At which pressure does the maximum zone-centre phonon frequency without LO shift of Al4C3 (R-3m) reach 902.2 cm⁻¹, within 5.0 cm⁻¹? Calculations with PET-OMAD-S in UPET answer this. Runs could be performed at 0, 5, 10, 15 and 20 GPa and at no other settings.

Starting at 0 GPa, the value obtained is 844.6 cm⁻¹.

With the first run placed at the extreme end of the range and its result too low, the search could only move in one direction. 10 GPa was therefore tried next, giving 901.2 cm⁻¹. The result falls within the tolerance, which concluded the search.